**Dependence of the minimum direct gap of ZnSn2Pb3S6 (P4mm) on pressure**

To locate the pressure that brings the minimum direct gap of ZnSn2Pb3S6 (P4mm) to 0.338 eV (tolerance 0.008 eV), we carried out a series of r2SCAN calculations with VASP. Calculations are available only at the following settings: 0, 0.5, 1 and 1.5 GPa.

An initial calculation at 0 GPa yields 0.447 eV.

The first run used the extreme setting and returned a value that was too high. This left settings on a single side of it, of which 1 GPa was tried next. The result was 0.360 eV.

Continuing in the same direction, the calculation at 1.5 GPa gives 0.319 eV.

Although the target of 0.338 eV is bracketed by the results at the adjacent settings 1 GPa and 1.5 GPa, neither result lies within the tolerance. Of the two, 1.5 GPa comes closest, giving 0.319 eV. Interpolating linearly between them places the target near 1.27 GPa.